The volume per atom of VMo2Si2N5 (R3m) as a function of strain along [0001] under uniaxial stress

At which strain along [0001] under uniaxial stress does the volume per atom of VMo2Si2N5 (R3m) reach 8.70 Å³, within 0.01 Å³? Calculations with PET-OMAD-S in UPET are used to answer this. Calculations are available at -1.5, -0.75, 0, +0.75 and +1.5 % and at no other settings.

Starting at -1.5 % gives a value of 8.67 Å³.

With the current result too low, the next step follows from the fact that stretching a crystal usually gives it more volume. That step is -0.75 %, and its value is 8.70 Å³.

With this result inside the tolerance, the search stops here, having taken two runs.